Calculations with SevenNet-0+D3(BJ) (SevenNet 0.13.0) were run on one candidate after the other to find which of 14 crystals of four elements has a formation energy of -2.513 eV/atom, with a tolerance of 0.100 eV/atom. Each candidate's mean nearest-neighbour distance has been obtained in earlier calculations. The values are summarised in the following table.

| candidate | mean nearest-neighbour distance (Å) |
|---|---|
| Ti2SnPb3O9 (Cmmm) | 2.1187 |
| La2YCu3O6 (C2/m) | 1.9550 |
| TiAl2PbO6 (P4/mmm) | 1.9746 |
| PrBiS2Cl2 (P4mm) | 2.7465 |
| Sc4ZrTi2O12 (R-3) | 2.0047 |
| KLiBi2O6 (R32) | 2.1531 |
| Mg2SiSnO6 (R3) | 1.8894 |
| Sc2ZnSiO6 (P2_1/c) | 1.8748 |
| RbKBi2F8 (P2/m) | 2.3914 |
| AlGa3In2N6 (P3m1) | 1.9645 |
| Al4Te2SeS (P3m1) | 2.5006 |
| Mg2ZrSiO6 (R3) | 1.8863 |
| LaY5Nb2O14 (C2/m) | 2.1093 |
| AuBiAsI (R3m) | 2.6399 |

Among crystals of four elements, a larger mean nearest-neighbour distance has mostly gone with a higher formation energy in earlier results, and the choice of candidates follows this trend. The search opens with AlGa3In2N6, whose formation energy comes out at -0.495 eV/atom. As the value is above the target, Mg2ZrSiO6 is chosen next for its smaller mean nearest-neighbour distance of 1.8863 Å, and it gives -2.945 eV/atom. A straight line through the last two results puts the target at a mean nearest-neighbour distance of about 1.9001 Å. Of the remaining candidates, Mg2SiSnO6 comes nearest (1.8894 Å) and gives -2.498 eV/atom. The search thus ends with this crystal, which meets the target within the tolerance.